A survey of films that contain strontium for a target ionisation energy

Among 15 films that contain strontium, we seek one whose ionisation energy is 7.165 eV within 0.200 eV, calculating candidates one by one with PBE in CP2K. Before these calculations, the structures were relaxed using PBEsol.

From earlier work, the band gap is available for each of the candidates, and is collected in the following table.

| candidate | crystal structure | film | band gap (eV) |
|---|---|---|---|
| Sr3GaN3(0001) | P6_3/m | 8.1 Å | 0.7 |
| SrHfO3(100) | I4/mcm | 5.7 Å | 3.7 |
| SrAs2O6(11-20) | P-31m | 7.4 Å | 2.4 |
| BaSrHgAs2(11-20) | P3m1 | 4.6 Å | 0.8 |
| SrCaAl4Si4(11-20) | – | 8 Å, Sr at the surface | 0.4 |
| SrPbF4(11-20) | R-3m | 8.3 Å | 4.8 |
| Sr2ZrTiO6(100) | I4/m | 5.6 Å | 3.6 |
| BaSrI2F2(010) | P2_1/m | 9.1 Å | 4.2 |
| SrCaTi2O6(100) | I-42m | 5.4 Å | 3.3 |
| SrBrF(100) | P4/nmm | 4.2 Å | 4.9 |
| SrTaNO2(010) | Pmc2_1 | 17.2 Å | 1.6 |
| Sr3AlN3(0001) | P6_3/m | 13.3 Å | 0.7 |
| BaSrSnO4(001) | – | 13 Å, Sr at the surface | 2.5 |
| BaSrTiO4(100) | I4mm | 7.9 Å | 2.4 |
| SrCaO2(11-20) | P-6m2 | 5.1 Å | 0.9 |

Earlier results for films that contain strontium show that those with a larger band gap mostly have a higher ionisation energy, and this guides the choice of candidate. We begin with Sr2ZrTiO6(100), which gives 5.391 eV. This is too low, so a crystal with a larger band gap is taken next: SrBrF(100), whose band gap is 4.9 eV. It gives 7.287 eV. The target of 7.165 eV is matched to within the tolerance, and the search among the crystals stops here.